# Picking from crystals of space group P4/mmm a crystal with the right volume per atom

Here is the search for a volume per atom of 9.84 Å³, within 0.20 Å³, among 13 crystals of space group P4/mmm. The volume per atom was calculated for one candidate at a time, with r2SCAN+rVV10 in the unnamed code. We already have the mean atomic mass for all of them, as listed here.

| candidate | mean atomic mass (u) |
|---|---|
| NiPt | 126.89 |
| Ti5Cu3 | 53.75 |
| Sn4Te2SeS | 105.13 |
| TaInPb2O6 | 80.62 |
| CdCo2Si | 64.59 |
| Ti3Ru2Mo | 73.62 |
| Sr2HfTiO6 | 49.76 |
| NiPdSi4 | 46.24 |
| CaHfAl2O6 | 36.85 |
| Sr3Fe2CoO6 | 44.12 |
| HfNbPb2O6 | 78.18 |
| Mg3ZnO4 | 25.29 |
| Ti2CN | 30.44 |

Earlier results for crystals of space group P4/mmm show that those with a higher mean atomic mass mostly have a larger volume per atom, and I used that to guide the choice. The first candidate was Sn4Te2SeS, with a volume per atom of 28.80 Å³. Being above the target, this pointed towards a lower mean atomic mass, so I took Mg3ZnO4 next, with a mean atomic mass of 25.29 u, and got 9.34 Å³. Fitting a straight line to the last two results gives a mean atomic mass of 27.34 u or so for the target. Among the rest, Ti2CN is closest at 30.44 u, and its value came to 9.73 Å³. With 9.73 Å³, Ti2CN is within range of 9.84 Å³, which ended the search after three runs.